## Finding the thickness of a film with (001) faces that gives Pd (fcc) a chosen mean nearest-neighbour distance

The question is which thickness of a film with (001) faces brings the mean nearest-neighbour distance of Pd (fcc) to 2.6909 Å, within 0.0010 Å. Runs with PBEsol in VASP are used to find it. Only the settings 3.9, 5.8, 7.7 and 9.7 Å are accessible in the calculations.

The initial setting is 7.7 Å. It gives 2.7152 Å. The result lies above the target. To find the direction, a second run follows at 9.7 Å, giving 2.7201 Å. The result moved away from the target. The search therefore turns to 5.8 Å, on the opposite side, which gives 2.7142 Å. The direction was correct, but the step was too short. At 3.9 Å, the result is 2.6912 Å. This value is within the tolerance. The search ends after four runs.